The question was at which biaxial strain in the (001) plane the mean nearest-neighbour distance of PtSb2 (Pa-3) reaches 2.638 Å, within 0.002 Å. It was answered by calculations with PBEsol in the unnamed plane-wave code. The settings at which runs are possible are limited to -2.25, -1.5, -0.75 and 0 %.

First, a run at 0 % was made, giving 2.678 Å.

Because the result so far was too high and stretching a crystal usually moves its atoms apart, -0.75 % was chosen next. It gave 2.665 Å.

By a linear estimate through the last two runs, about -2.31 % would be needed. At -2.25 %, the nearest setting available, 2.639 Å was obtained.

The target of 2.638 Å is met within the tolerance, so no further runs were needed.